The volume per atom of Nb (bcc) as a function of share of Nb replaced by Ta

At what share of Nb replaced by Ta does the volume per atom of Nb (bcc) reach 17.666 Å³ within 0.006 Å³? Runs with PET-OMAD-S in UPET settle this. Calculations are available only at 0, 25, 50, 75 and 100 %, so the answer must be chosen from these settings.

A first calculation at 50 % yields 17.607 Å³. This is too low, and one run does not show which way to go, so a second run follows at 75 %. It gives 17.645 Å³. A linear estimate from the last two results puts the target at about 89 %, so the run is made at 100 %, the closest setting available, and gives 17.666 Å³. The result is within the tolerance, which ends the search after three runs.